The goal is a density of 5.6 g/cm³, with a tolerance of 0.1 g/cm³, among 8 crystals of space group R3m that contain arsenic. We work through them one by one with revTPSS calculations in VASP.

The table gives the mean atomic mass for each candidate, which we have already.

| candidate | mean atomic mass (u) |
|---|---|
| Al5As4P | 47 |
| In2AsP | 84 |
| BeSnAs2 | 69 |
| BePbAs2 | 92 |
| Al2SbAs | 63 |
| BeGeAs2 | 58 |
| BeSiAs2 | 47 |
| GaAlAs2 | 62 |

We can lean on what is known for crystals of space group R3m that contain arsenic. There, those with a higher mean atomic mass have mostly shown a higher density, and this guides the choice.

1. First we calculate GaAlAs2. The result is 4.5 g/cm³.
2. Too low. We go to a higher mean atomic mass and take BePbAs2, whose mean atomic mass is 92 u. That gives 6.5 g/cm³.
3. A linear estimate from the last two results points to a mean atomic mass of roughly 78 u. So we take In2AsP, whose mean atomic mass is 84 u, and get 5.1 g/cm³.

We've now done three runs, and it's worth stepping back. The pattern in the results, together with the search rule, points to a mean atomic mass between 84 u and 92 u. When we check the candidates we haven't run yet, none of them has a value there. So we stop here without a match, and the closest result remains 5.1 g/cm³ for In2AsP.